### Finding a crystal among crystals of four elements that has the wanted minimum direct gap

To find a minimum direct gap of 2.31 eV within 0.10 eV among 11 crystals of four elements, we calculated the candidates one at a time with PBE0 in VASP. Before these calculations, all structures had been relaxed with PBEsol.

We already have the mean atomic mass for all candidates, as shown here:

| candidate | mean atomic mass (u) |
|---|---|
| SrHf2CdO6 (Fm-3m) | 65 |
| Al2Ga4As5P (P3m1) | 62 |
| SrZrAl2O6 (R32) | 33 |
| Cs2InAgF6 (Fm-3m) | 60 |
| Zn4Te2SeS (Amm2) | 78 |
| Zn3Cd2Se2S3 (R3m) | 68 |
| Li2VBiO6 (R3) | 37 |
| GaCuW2O8 (P2) | 52 |
| BaSrTi2O6 (P4/mmm) | 42 |
| ScAl2InN4 (P4mm) | 34 |
| KLaTi2O6 (P4/mmm) | 37 |

Among crystals of four elements, a higher mean atomic mass has mostly gone with a smaller minimum direct gap in earlier results, and the search uses that as a guide. The search begins with SrHf2CdO6, at 1.94 eV. The result is below the target, so the next candidate should have a lower mean atomic mass. Cs2InAgF6, with 60 u, comes out at 4.76 eV. From the last two results, a straight line suggests a mean atomic mass of roughly 64 u. We try Al2Ga4As5P (62 u), the nearest remaining, and get 2.32 eV. So this is the crystal we were looking for.